## Which of the crystals that contain gallium has the wanted band gap

Among 15 crystals that contain gallium, one with a band gap of 2.6 eV is wanted. Results within 0.1 eV count as a match. The band gap comes from MS2 calculations in VASP, done for one candidate after another. These calculations start from structures that had already been relaxed with PBEsol.

The following table gives the mean atomic mass of each candidate, which is already known.

| candidate | mean atomic mass (u) |
|---|---|
| AlGa4BN6 (P3m1) | 33.4 |
| MnGa2Cu (P4/mmm) | 64.5 |
| GaInAs2 (Cm) | 83.6 |
| GaIn3Sb4 (Amm2) | 112.7 |
| GaBP2 (P3m1) | 35.6 |
| GaFe2 (P6/mmm) | 60.5 |
| Ti2GaAgO6 (P4/mmm) | 36.9 |
| MnGa2Ru (P4/mmm) | 73.9 |
| Ga3InAsN3 (P3m1) | 55.1 |
| Al2GaInO6 (Cm) | 33.5 |
| GaInO3 (R32) | 46.5 |
| LiGa2CuS4 (I-42m) | 42.3 |
| MnGa2Ir (P4/mmm) | 96.7 |
| Sr2NbGaO6 (P4/mmm) | 43.4 |
| GaCuCl4 (Cmmm) | 45.8 |

Among crystals that contain gallium, a higher mean atomic mass mostly goes with a smaller band gap. This is known from earlier results. It helps us choose the next candidate. The search begins with GaInO3. Its band gap is 1.8 eV. This is too low. The next choice is AlGa4BN6, which has a lower mean atomic mass of 33.4 u. Its result is 2.6 eV. This crystal meets the target. No further candidates need to be checked.